**A target elastic constant C44 among crystals of space group P6/mmm**

Calculations with MACE-MPA-0 in MACE 0.3.16 are run on 15 crystals of space group P6/mmm in turn. The aim is an elastic constant C44 of 30 GPa. The tolerance is 2 GPa. For each candidate, the formation energy is already known from earlier calculations. The table shows these values.

```json
[
  {"candidate": "Al2Mo", "formation energy (eV/atom)": -0.1373},
  {"candidate": "EuYAl6Ru4", "formation energy (eV/atom)": -0.5179},
  {"candidate": "ThAl2", "formation energy (eV/atom)": -0.4472},
  {"candidate": "TaCu2", "formation energy (eV/atom)": 0.0374},
  {"candidate": "CoRuSn2", "formation energy (eV/atom)": -0.0080},
  {"candidate": "CoNiSn2", "formation energy (eV/atom)": -0.1680},
  {"candidate": "KGa9Co2", "formation energy (eV/atom)": -0.2421},
  {"candidate": "BaLi9Co2", "formation energy (eV/atom)": 0.2533},
  {"candidate": "GdAg3Si2", "formation energy (eV/atom)": -0.0824},
  {"candidate": "MgCo6Sn6", "formation energy (eV/atom)": -0.0504},
  {"candidate": "LaYRu6B4", "formation energy (eV/atom)": -0.4292},
  {"candidate": "AlB2", "formation energy (eV/atom)": -0.0653},
  {"candidate": "YIr5", "formation energy (eV/atom)": -0.2608},
  {"candidate": "KAl9Co2", "formation energy (eV/atom)": -0.2868},
  {"candidate": "LaGa2", "formation energy (eV/atom)": -0.7212}
]
```

Among crystals of space group P6/mmm, a higher formation energy mostly goes with a lower elastic constant C44. The search uses this to choose the next candidate. The first candidate is LaYRu6B4. Its elastic constant C44 comes out as 61 GPa. The target is lower than this result. The next choice is MgCo6Sn6, whose formation energy is higher, at -0.0504 eV/atom. It gives 29 GPa. The target of 30 GPa is met by this crystal. The search stops after two runs.